## Finding the share of Ge replaced by Si at which NbCoGe (half-Heusler) reaches a target shear modulus

At which share of Ge replaced by Si does the shear modulus of NbCoGe (half-Heusler) reach 108.34 GPa, within 0.50 GPa? This question is answered by calculations with r2SCAN in VASP 6.6.1. The setup permits calculations at 0, 25, 50, 75 and 100 %, and no other values can be chosen.

At 75 %, the calculation yields 115.96 GPa.

Too high so far. To find out which way the value moves, we try 25 % and obtain 111.36 GPa.

The result approached the target but did not reach it. The next run, at 0 %, gives 108.66 GPa.

With this value the target of 108.34 GPa is met within the tolerance, and the search is finished.